The task is to find which of 9 crystals that contain gallium has a minimum direct gap of 1.751 eV, within 0.070 eV. The minimum direct gap is calculated for one candidate at a time, with revPBE in Elk 10.4.9. The crystal structures had been relaxed beforehand with a different method, PBE.

What we know beforehand is the mean atomic mass of every candidate, listed here:

```
candidate     structure  mean atomic mass (u)
Ga3As2P           I-4m2                  65.0
GaN         zinc blende                  41.9
YGaPbO4            I4mm                  61.4
GaInP2            P-4m2                  61.6
CaYGaO4            I4mm                  37.5
Al2GaSb2As         P3m1                  73.7
GaN           rock salt                  41.9
GaP         zinc blende                  50.3
GaN            wurtzite                  41.9
```

Since earlier results for crystals that contain gallium show that a higher mean atomic mass mostly comes with a smaller minimum direct gap, we choose the next candidate with this in mind.

1. The first candidate is GaInP2, whose minimum direct gap comes out at 0.850 eV.
2. Since the result is below the target, we turn to a crystal with a lower mean atomic mass, namely GaP (50.3 u). It gives 1.684 eV.

We have therefore found the crystal in question and can stop here.